Calculations with PBEsol in Quantum ESPRESSO are used to find the biaxial strain in the (001) plane at which the strain normal to the plane of Pb2SeS (P4/nmm) comes to 0.152 %, within 0.020 %. The choice of setting is confined to -1, -0.5, +0.5 and +1 %, as runs cannot be performed anywhere else.

A first run was made at -0.5 %, giving 0.082 %. The value obtained so far is too low. Since a crystal that is stretched in a plane usually gets thinner across it, the next run is made with -1 %, which gives 0.161 %. This agrees with the target of 0.152 % within the tolerance. The search is therefore completed, after two runs.